Finding the biaxial strain in the (111) plane that gives Pd (fcc) a target Fermi velocity

The goal is a Fermi velocity of 3.023 ×10⁵ m/s, within 0.006 ×10⁵ m/s, for Pd (fcc), and the setting we vary is the biaxial strain in the (111) plane. All runs use AM05 in VASP 6.6.1. The calculations can only be carried out at -1.5, -0.75, 0, +0.75 and +1.5 %, so the answer has to come from among these settings.

Starting from 0 %, the result is 2.984 ×10⁵ m/s. The value is too low, and one run cannot show which direction helps, so we add a run at -1.5 %, giving 3.082 ×10⁵ m/s.

A straight line through the last two runs reaches the target at about -0.60 %. The nearest available setting is -0.75 %, and it gives 3.019 ×10⁵ m/s. The result is within the tolerance, which completes the search after three runs.

For reference, all of these runs are collected here in the order in which they were made.

| strain (%) | mean Fermi velocity (×10⁵ m/s) |
|---|---|
| 0 | 2.984 |
| -1.5 | 3.082 |
| -0.75 | 3.019 |